# How a crystal with a target minimum direct gap is picked out from crystals of three elements

The task is to find which of 12 crystals of three elements has a minimum direct gap of 1.994 eV, within 0.100 eV. For this, the minimum direct gap of one candidate after another is calculated with LDA, using Quantum ESPRESSO. The volume per atom of each candidate is known from earlier calculations and is listed in the following table.

| candidate | volume per atom (Å³) |
|---|---|
| Cd3HgTe4 (P-4m2) | 33.094 |
| K5SeCl3 (P-62m) | 40.331 |
| NaInO2 (R-3m) | 11.904 |
| Al4AsP3 (Amm2) | 20.598 |
| GaAl3As4 (Pm) | 22.322 |
| ZrHf3O8 (C2/m) | 12.245 |
| MgZnS2 (P-4m2) | 20.144 |
| PbClF (half-Heusler) | 21.891 |
| Zn2CdS3 (P3m1) | 20.251 |
| NaYF4 (R-3m) | 12.944 |
| GaInN2 (P-4m2) | 12.927 |
| AlIn3P4 (P3m1) | 23.359 |

Among crystals of three elements, a larger volume per atom has mostly been found together with a smaller minimum direct gap in earlier results. The search is guided by this rule. A value of 6.751 eV is obtained for NaYF4, the first candidate. A larger volume per atom should bring the value down, so Cd3HgTe4 is chosen, with 33.094 Å³. Its result is 0.189 eV. A smaller volume per atom should bring the value up, so AlIn3P4 is chosen, with 23.359 Å³. Its result is 1.059 eV. The value is too low. The next candidate is therefore Zn2CdS3, whose volume per atom of 20.251 Å³ is smaller, and 1.375 eV is found for it. The result lies below the target. For this reason MgZnS2 is taken next, as its volume per atom is smaller (20.144 Å³). A value of 2.579 eV is obtained. The search ends without a match. From the results obtained so far and the rule used to guide the search, the wanted crystal is expected to have a volume per atom between 20.144 Å³ and 20.251 Å³, but none of the untried candidates falls in that range. The closest result, 2.579 eV, was obtained for MgZnS2.